The question here is which of 10 crystals that contain aluminium has a longitudinal speed of sound of 8.4 km/s, within 0.1 km/s. We calculate the longitudinal speed of sound one candidate at a time, with r2SCAN in the unnamed code.

The table below lists the mean nearest-neighbour distance of each candidate, taken from earlier calculations.

```
candidate,structure,mean nearest-neighbour distance (Å)
Sc2AlGaO6,R3,1.9344
Sc3AlGaInN6,Cm,2.1582
AlCd2Cu5,I4/mmm,2.5589
BaCaAlRuO6,F-43m,2.0861
AlNiCu,P3m1,2.4640
Ti2Al2RhIrRu2,I4mm,2.6095
GaAlAs2,P3m1,2.4537
TaAl2Ru3,P4/mmm,2.6252
Ti6AlSnC2,Fm-3m,2.2729
Al5CuWMo,P4/mmm,2.6606
```

The search draws on a trend seen in earlier results for crystals that contain aluminium: a larger mean nearest-neighbour distance mostly comes with a lower longitudinal speed of sound.

The first candidate is BaCaAlRuO6, and its longitudinal speed of sound comes out at 7.6 km/s. We need to go up, so we try Sc2AlGaO6, whose mean nearest-neighbour distance of 1.9344 Å is smaller. The calculation gives 8.4 km/s. The result lies within the tolerance, which makes this crystal the answer.